Which of 10 crystals that contain phosphorus has a Young's modulus of 67.41 GPa, within 3.00 GPa? The Young's modulus is calculated with PET-MAD-S 1.6 in UPET, one candidate at a time. Candidates and their mean nearest-neighbour distance, known from earlier calculations:

| candidate | structure | mean nearest-neighbour distance (Å) |
|---|---|---|
| AlGa2SbP2 | P3m1 | 2.408 |
| Ga3AsPN | Cm | 2.119 |
| In7Sb2As4P | R3m | 2.647 |
| In3P2N | P3m1 | 2.355 |
| In4SbP3 | P-43m | 2.606 |
| Mg2SnPCl3 | P4/mmm | 2.707 |
| Al2Ga4Sb2PN3 | Pm | 2.075 |
| In7P3N4 | R3m | 2.271 |
| Mg3P2 | P-3m1 | 2.584 |
| GaB3P2N2 | Amm2 | 1.783 |

Earlier results show a pattern for crystals that contain phosphorus. Those with a larger mean nearest-neighbour distance mostly have a lower Young's modulus, which guides the next pick.

The first candidate is Mg3P2. Its Young's modulus comes out at 88.79 GPa. Above the target. A larger mean nearest-neighbour distance is tried with Mg2SnPCl3 (2.707 Å), which gives 69.06 GPa. This is the crystal that was sought, and the search ends.